### Search over biaxial strain in the (0001) plane for a target mean nearest-neighbour distance of B2PN (R3m)

It is to be determined at which biaxial strain in the (0001) plane the mean nearest-neighbour distance of B2PN (R3m) is 1.7171 Å, with a tolerance of 0.0010 Å. GFN1-xTB calculations in tblite are used for this. Only the settings 0, +1, +2 and +3 % are available for the runs.

A first run was made at 0 %, giving 1.6977 Å. The value obtained so far is too low. Since stretching a crystal usually moves its atoms apart, the next run is made with +2 %, which gives 1.7105 Å. A linear estimate from the last two runs places the target near +3.0 %. The closest available setting is +3 %, where 1.7168 Å was obtained. This agrees with the target of 1.7171 Å within the tolerance. The search is therefore completed, after three runs.

The runs reported so far are collected in the following table, in the order in which they were made.

```
strain (%),mean nearest-neighbour distance (Å)
0,1.6977
2,1.7105
3,1.7168
```